**Biaxial strain in the (100) plane as a control on the volume per atom of Ta2MoO8 (Cmm2)**

We search for the biaxial strain in the (100) plane that brings the volume per atom of Ta2MoO8 (Cmm2) to 14.769 Å³, with a tolerance of 0.020 Å³. Each run uses SevenNet-l3i5 in SevenNet. Only the settings 0, +0.8, +1.6 and +2.4 % are available for runs.

Starting at 0 % gives 14.281 Å³.
The value so far is too low. Since stretching a crystal usually gives it more volume, the next run uses +0.8 %. It gives 14.444 Å³.
The linear estimate from the last two runs is about +2.40 %. We use the closest setting, +2.4 %, and get 14.772 Å³.
The result lies within the tolerance, and the target of 14.769 Å³ is met after three runs.